The task is to find which of 8 crystals that contain boron has a density of 9.688 g/cm³, within 0.300 g/cm³. The density is calculated for one candidate at a time, with PBE in the unnamed code.

The table below gives the mean atomic mass of each candidate, which is already known.

| candidate | mean atomic mass (u) |
|---|---|
| BiB (CsCl type) | 109.89 |
| Hf2B (P6/mmm) | 122.60 |
| B12Bi (Fm-3m) | 26.05 |
| ZrAl3B3N (P3m1) | 27.33 |
| Li2B2C (I4/mmm) | 9.50 |
| PdB3 (R-3m) | 34.71 |
| B2O (P-3m1) | 12.54 |
| B5C2 (R-3m) | 11.15 |

Earlier results for crystals that contain boron show that those with a higher mean atomic mass mostly have a higher density, and we use this to guide the choice of the next candidate.

We start with PdB3 and obtain a density of 6.310 g/cm³. That is too low, so the next candidate should have a higher mean atomic mass: BiB, with 109.89 u, which gives 9.635 g/cm³. That is the answer: BiB, with a value of 9.635 g/cm³, meets the target of 9.688 g/cm³, found after two runs.